The aim is to identify, among 9 films with (100) faces, a crystal whose ionisation energy is 4.962 eV within 0.080 eV. Candidates are calculated sequentially with PBEsol, using SIESTA 5.4.2. Earlier calculations give the following values of band gap for the candidates.

```
candidate      crystal structure             film  band gap (eV)
Si3GeSn2(100)               Imm2  6.2 Å, H-capped           1.06
NaCuSe(100)               P4/nmm            6.0 Å           0.54
Li3PS4(100)                I-42m            8.3 Å           2.05
Zn3Te2Se(100)               Imm2            8.4 Å           2.19
CuAsS(100)                  Pnma           11.3 Å           0.24
AlGa2P3(100)               I-4m2            7.7 Å           1.18
Mg4CdS5(100)               I-4m2            4.0 Å           3.20
YClO(100)                 P4/nmm            9.8 Å           4.49
AlPS4(100)                   I-4           11.1 Å           1.85
```

The selection relies on a trend seen in earlier results for films with (100) faces: a larger band gap mostly accompanies a higher ionisation energy.

1. The search begins with Mg4CdS5(100), which gives 6.307 eV.
2. Since the value exceeds the target, the search moves to a smaller band gap and takes Si3GeSn2(100) (1.06 eV). Its result is 4.545 eV.
3. A straight line through the last two results places the target at a band gap of about 1.57 eV. Of the remaining candidates, AlPS4(100) comes closest, at 1.85 eV, and gives 6.298 eV.
4. From the last two results, a linear estimate locates the target at a band gap of about 1.25 eV. AlGa2P3(100), at 1.18 eV, is the closest candidate left and gives 5.416 eV.

The band gap of the wanted crystal is expected to lie between 1.06 eV and 1.18 eV, according to the results to date and the rule that guided the search. No untried candidate falls within these bounds, so the search ends here. The closest value, 4.545 eV, was obtained for Si3GeSn2(100).